Searching among crystals of space group F-43m for a target mean nearest-neighbour distance

Among 12 crystals of space group F-43m, a crystal is sought with a mean nearest-neighbour distance of 1.936 Å, within a tolerance of 0.040 Å. The mean nearest-neighbour distance of each candidate is calculated in turn with PBEsol, using VASP.

The following table lists the candidates together with their known mean atomic mass.

| candidate | mean atomic mass (u) |
|---|---|
| HfSi5N8 | 30.78 |
| Mn4FeCuO8 | 33.37 |
| Ag2HgGe | 122.24 |
| KLaTiNbO6 | 41.48 |
| Be8SeS7 | 23.47 |
| HfTiO4 | 48.39 |
| KLiCrCl6 | 34.53 |
| Mg4TiSiO8 | 21.51 |
| SrFeSnBiO6 | 56.71 |
| SrMgFeH6 | 19.31 |
| CsRbTlSbCl6 | 75.72 |
| YNbFe4 | 67.53 |

In earlier results for crystals of space group F-43m, the mean atomic mass and the mean nearest-neighbour distance mostly rise together, those with a higher mean atomic mass having a larger mean nearest-neighbour distance. This serves as a guide to the choice.

1. HfSi5N8 is calculated first and gives 1.859 Å.
2. Since the value falls short of the target, the next candidate should have a higher mean atomic mass. The choice falls on KLiCrCl6 (34.53 u), which gives 2.500 Å.
3. To lower the result, the search moves to a lower mean atomic mass, selecting Mn4FeCuO8 (33.37 u). The value obtained is 1.932 Å.

This identifies the crystal sought, and the search concludes after three runs.